Among 10 crystals of space group C2/m, the aim is to find a crystal with a maximum zone-centre phonon frequency without LO shift of 188.14 cm⁻¹, within 20.00 cm⁻¹. The calculations use PBE in VASP and treat one candidate at a time.

The following table lists the bulk modulus of each candidate, taken from earlier calculations.

| candidate | bulk modulus (GPa) |
|---|---|
| Bi4PClO4 | 47.04 |
| Sc5GaN6 | 197.27 |
| Na3Ag2Cl5 | 30.22 |
| Mg4ZrSiO8 | 143.36 |
| Sb2Te2S | 14.33 |
| NaMnO2 | 83.10 |
| RbKLa2Te4 | 24.30 |
| Sc5AlN6 | 202.60 |
| NiBi2 | 46.56 |
| Sc5InN6 | 191.80 |

Among crystals of space group C2/m, a higher bulk modulus has mostly gone with a higher maximum zone-centre phonon frequency without LO shift in earlier results, and the search uses this as a guide.

1. The first result is that of Mg4ZrSiO8: 704.40 cm⁻¹.
2. This is above the target, and RbKLa2Te4 is chosen next for its lower bulk modulus of 24.30 GPa. It yields 138.71 cm⁻¹.
3. The last two results, joined by a straight line, point to a bulk modulus of about 34.70 GPa. Running Na3Ag2Cl5 (30.22 GPa), the nearest remaining, gives 195.76 cm⁻¹.

This crystal is the one that was looked for, and the search ends after three runs.